The aim here is a band gap of 1.579 eV for MgVO2 (C2/m), to within 0.005 eV, by adjusting the strain along [100] under uniaxial stress. Each trial is a calculation with r2SCAN in the unnamed code. The calculations can only be carried out at a fixed set of settings, namely -1, 0, +1 and +2 %.

A first calculation at 0 % yields 1.598 eV.
The value is above the target, but from one run we cannot yet tell which way the setting should change. A second run at +1 % gives 1.577 eV.
The target of 1.579 eV has now been reached closely enough, and the search finishes after two runs.
The runs also allow an interpolated estimate: exactly 1.579 eV at about +0.90 %.